# Pb2NCl (R-3m): pressure required for a target mean nearest-neighbour distance

The aim is the pressure that brings the mean nearest-neighbour distance of Pb2NCl (R-3m) to 2.7008 Å, within 0.0030 Å. Calculations with SevenNet-0 in SevenNet answer this. Calculations are available only at 0, 1, 2 and 3 GPa.

Starting at 0 GPa, the result is 2.7526 Å. The value so far is too high. Since pressure usually brings the atoms closer together, the next setting is 2 GPa, which gives 2.7177 Å. A straight line through the last two runs reaches the target at about 3.0 GPa. The nearest available setting, 3 GPa, gives 2.7019 Å. The target of 2.7008 Å is thus met within tolerance, after three runs.

For reference, the complete sequence of runs is tabulated below.

| pressure (GPa) | mean nearest-neighbour distance (Å) |
|---|---|
| 0 | 2.7526 |
| 2 | 2.7177 |
| 3 | 2.7019 |